The question was which of 11 crystals that contain tin reaches a density of 9.4 g/cm³ within 0.3 g/cm³, and we answered it by calculating one candidate at a time with LDA in GPAW 26.7.0. For each candidate the mean atomic mass was known beforehand, as the table shows.

| candidate | structure | mean atomic mass (u) |
|---|---|---|
| Hf3Ag3Sn2 | P4mm | 137 |
| LuAuSn | half-Heusler | 164 |
| SiSn | R-3m | 73 |
| GeSnPb2C2 | P3m1 | 105 |
| Cu2AgAuSn2 | I4mm | 112 |
| Ge2SnC3 | P3m1 | 50 |
| Si4Ge3Sn | Pmm2 | 56 |
| Nb3Sn | Pm-3n | 99 |
| Hf2SiSnO8 | I-4m2 | 53 |
| Si3SnO8 | R3m | 28 |
| Ta6SnSb | Pm-3 | 166 |

Among crystals that contain tin, a higher mean atomic mass has mostly gone with a higher density in earlier results, and this guides which candidate to try. The search began with Hf2SiSnO8, with a result of 7.5 g/cm³. The result is under the target, so the next choice was Si4Ge3Sn, with its higher mean atomic mass of 56 u. It gives 4.2 g/cm³. The result for Si4Ge3Sn moved away from the target, against the rule of thumb, so the mean atomic mass is clearly not all that counts. We continued the search nonetheless. Since the result is too low, we chose Cu2AgAuSn2, whose mean atomic mass is higher at 112 u, and obtained 10.8 g/cm³. Joining the last two results by a straight line suggests a mean atomic mass of roughly 100 u. The closest remaining candidate is Nb3Sn, at 99 u, which yields 9.3 g/cm³. That is close enough to the target, 9.4 g/cm³, and the search ends with this crystal after four runs.